Data for TiMnO3 (R3c): change in volume per atom against pressure

The pressure at which the change in volume per atom of TiMnO3 (R3c) comes to -4.92 %, within 0.20 %, is sought. Calculations were performed with r2SCAN in VASP 6.6.1. No settings other than 2.5, 5, 7.5 and 10 GPa were considered in the calculations.

The search is started at 5 GPa, where -2.62 % is obtained. The result lies above the target. To find the direction, a second run is performed at 7.5 GPa, which yields -3.77 %. A straight line through the last two runs reaches the target at about 10.0 GPa. The nearest available setting is 10 GPa, which gives -4.86 %. The target -4.92 % is thereby reached within the tolerance, and no further runs were made.